At which biaxial strain in the (010) plane does Ag3Sb (Pmmn) have a volume per atom of 19.764 Å³, within 0.030 Å³? To find out, we run PBE calculations in the unnamed plane-wave code at several settings. Calculations are available only at -1, 0, +1 and +2 %, so the answer has to be chosen from among these settings.

At 0 %, the first run gives a value of 19.905 Å³. The result up to now is too high. It is known that stretching a crystal usually gives it more volume, so the setting should be changed in that sense, and we therefore try -1 %, obtaining 19.755 Å³. With this result inside the tolerance, the search is finished.